### Finding the strain along [0001] under uniaxial stress that gives MoS2 (P6_3/mmc) a desired volume per atom

We next determine the strain along [0001] under uniaxial stress that gives MoS2 (P6_3/mmc) a volume per atom of 18.082 Å³, within 0.020 Å³, through a series of rev-vdW-DF2 calculations in VASP. Runs are available at 0, +0.75, +1.5 and +2.25 % and at no other settings.

Our first calculation was done at 0 %. It yields 17.843 Å³. The value so far is too low. Since stretching a crystal usually gives it more volume, the next run moved to +0.75 %, which gave 17.967 Å³.

A straight line through the last two runs reaches the target at about +1.45 %. The nearest available setting is +1.5 %, which gives 18.092 Å³. This is close enough to 18.082 Å³ to satisfy the tolerance, and the search stops at this point.